Setting the lattice parameter b of FeC5O5 (C2/c) through the pressure

The task is set for FeC5O5 (C2/c). At which pressure does its lattice parameter b come to 6.511 Å, within 0.010 Å? Calculations with PET-OMat-S+D3(BJ) in UPET 0.3.1 are used to answer this. The runs are limited to 0, 0.5, 1 and 1.5 GPa.

At 0 GPa, a first value of 6.779 Å is obtained.
1 GPa is chosen next. The reason is that the current value is too high and pressure usually shortens the lattice parameters. The run at 1 GPa gives 6.569 Å.
The target is placed at about 1.28 GPa by a straight line through the last two runs. The run at 1.5 GPa, the nearest setting, gives 6.505 Å.
At 1.5 GPa, 6.505 Å is obtained. This meets the target of 6.511 Å. In all, three runs were made.